Which of the carbon interstitials in crystals that contain aluminium has the defect formation energy we want?

Here we have 11 carbon interstitials in crystals that contain aluminium, and we look for one with a defect formation energy of 1.14 eV, within 0.07 eV. The defect formation energy is calculated for one candidate at a time with PBEsol in the unnamed plane-wave code.

Before we start, it helps to look at the maximum shift of a host atom of each candidate. These values come from earlier calculations:

| candidate | crystal structure | defect | max. shift of a host atom (Å) |
|---|---|---|---|
| Al4CuPt | R-3m | C interstitial, cell of 25 atoms | 0.586 |
| ThAl3 | P6_3/mmc | C interstitial, cell of 25 atoms | 0.146 |
| Al6Co3NiRu2 | Pmmm | C interstitial, cell of 25 atoms | 0.384 |
| ZrAl3 | I4/mmm | C interstitial, cell of 41 atoms | 0.154 |
| Ti3Ta3Al2C4 | P3m1 | C interstitial, cell of 49 atoms | 0.176 |
| Al7Cu | P2/m | C interstitial, cell of 33 atoms | 0.120 |
| Al7Ni | I4/mmm | C interstitial, cell of 33 atoms | 0.105 |
| Y2AlGaNi8 | Cmmm | C interstitial, cell of 37 atoms | 0.490 |
| ThLuAl6 | P-6m2 | C interstitial, cell of 25 atoms | 0.034 |
| MgAl3B8 | Pmmm | C interstitial, cell of 49 atoms | 0.741 |
| Al3In | I4/mmm | C interstitial, cell of 37 atoms | 0.389 |

To choose well, we use what earlier results show for carbon interstitials in crystals that contain aluminium, namely that a larger maximum shift of a host atom mostly comes with a higher defect formation energy.

1. We start with the C interstitial in ZrAl3. Its defect formation energy comes out as 1.41 eV.
2. To bring the value down, we go to a crystal with a smaller maximum shift of a host atom: the C interstitial in Al7Ni, at 0.105 Å. This gives 1.37 eV.
3. Since the result is too high, the next candidate should have a smaller maximum shift of a host atom. We take the C interstitial in ThLuAl6 (0.034 Å) and get 1.13 eV.

That is the crystal we wanted. The search ends here.